### A target maximum zone-centre phonon frequency without LO shift sought across crystals of space group R3m

This entry documents a search among 9 crystals of space group R3m for a maximum zone-centre phonon frequency without LO shift of 276.5 cm⁻¹ (tolerance 9.0 cm⁻¹), evaluating candidates individually with r2SCAN in GPAW 26.7.0.

The table below lists, for each candidate, the volume per atom obtained in earlier calculations.

| candidate | volume per atom (Å³) |
|---|---|
| NbAu3Te3Se | 30.2 |
| ZnCdTeSe | 28.5 |
| ZnHgSeS | 24.2 |
| ZnCdTe2 | 31.6 |
| HgZnTe2 | 31.8 |
| NaBiPI | 29.7 |
| SiGe3 | 22.2 |
| SnPbSeS | 27.1 |
| Si2GeSn | 24.3 |

Earlier results for crystals of space group R3m show that those with a larger volume per atom mostly have a lower maximum zone-centre phonon frequency without LO shift. This guides the choice of the next candidate. Calculated first, SnPbSeS has a maximum zone-centre phonon frequency without LO shift of 189.8 cm⁻¹. Too low, so the search moves to a smaller volume per atom. ZnHgSeS, with 24.2 Å³, gives 270.9 cm⁻¹. With this result the target of 276.5 cm⁻¹ is met within the tolerance, and this crystal is therefore the answer.